This search looks for the number of layers giving GaSe (P-6m2) an ionisation energy of 5.848 eV, with a tolerance of 0.030 eV. Each run is a PBE+D3(BJ) calculation in GPAW. We can run at 1, 2, 3 and 4 layers and at no other settings.

A first calculation at 4 layers comes out at 5.191 eV. As the opening run used the end-most setting and the result was too low, the search can only go one way from here. 3 layers gave 5.305 eV.

The last step went the right way but not far enough, so the next run is at 2 layers, further on. It gives 5.459 eV. Going the right way, though not yet far enough. At 1 layer the result is 5.858 eV. That is near enough to 5.848 eV. Search finished after four runs.